Question: which biaxial strain in the (0001) plane gives YScGaN3 (P3m1) a shear modulus of 89 GPa, to within 1 GPa? Runs with Quantum ESPRESSO at the PBEsol level settle it. The calculations are limited to -2.25, -1.5, -0.75 and 0 %.

At 0 %, the starting value is 81 GPa.

With the first run at an extreme setting and its value too low, the search can only continue to one side. −1.5 % gives 95 GPa.

A linear estimate from the last two runs puts the target at about −0.86 %, so we run the closest setting, −0.75 %, and get 88 GPa.

The result is within tolerance, which ends the search after three runs.